Our task is to find the pressure for which the minimum direct gap of ScAlGa2N4 (Pm) comes to 2.870 eV, allowing a deviation of 0.010 eV. The calculations are done with PBEsol in CP2K. The structures themselves come from an earlier relaxation with r2SCAN, not from the method used for the properties. Only a fixed set of settings is available for the runs, namely 0, 2, 4 and 6 GPa.

We begin at 0 GPa and obtain 2.662 eV.
We started at the edge of the range of settings. That result was too low, which left only the settings on one side as candidates. Of these, 4 GPa came next, with a result of 2.804 eV.
A straight line through the last two runs reaches the target at about 5.9 GPa. The nearest available setting is 6 GPa, which gives 2.871 eV.
The value is within the tolerance, which completes the search after three runs.

Here are the same runs again as a table, in the order in which they were made.

```
pressure (GPa),minimum direct gap (eV)
0,2.662
4,2.804
6,2.871
```